## Finding a crystal with a chosen Debye temperature among crystals that contain aluminium

One at a time, candidates from 15 crystals that contain aluminium are calculated with PET-OMAD-S in UPET, until one shows a Debye temperature of 274.32 K within 20.00 K.

For each candidate, the mean atomic mass is already known:

```
candidate     structure  mean atomic mass (u)
Hf2AlC             R-3m                  99.0
AlGa3Sb4          P-4m2                  90.4
Al2B6AsP7          P3m1                  25.7
SrAl2C2           P-3m1                  33.1
AlGa2InAs2N2         Cm                  57.4
Al4CuPt            R-3m                  61.1
Al3Ag            I4/mmm                  47.2
TiAl2          fluorite                  33.9
Al3Ga2InSb6          P1                  88.8
Al3Ag              R-3m                  47.2
Al6AsPN4           P3m1                  27.0
Al2Cu              Cmcm                  39.2
GaAl3As4          I-42m                  56.3
Al8Bi2SbAs5       I-42m                  70.6
AlGaBiAs           Pmm2                  95.2
```

Among crystals that contain aluminium, a higher mean atomic mass has mostly gone with a lower Debye temperature in earlier results, and the search uses this as a guide.

The first candidate is Al2Cu, with a Debye temperature of 372.79 K. Since the value is too high, the search turns to a higher mean atomic mass, choosing AlGa2InAs2N2 (57.4 u). It gives 373.48 K. The result for AlGa2InAs2N2 moved away from the target, against the rule of thumb, so the mean atomic mass is not all that counts. The search continues. Since the value is too high, the search turns to a higher mean atomic mass, choosing Al8Bi2SbAs5 (70.6 u). It gives 286.86 K. At 286.86 K, Al8Bi2SbAs5 meets the target, and the search is complete after three runs.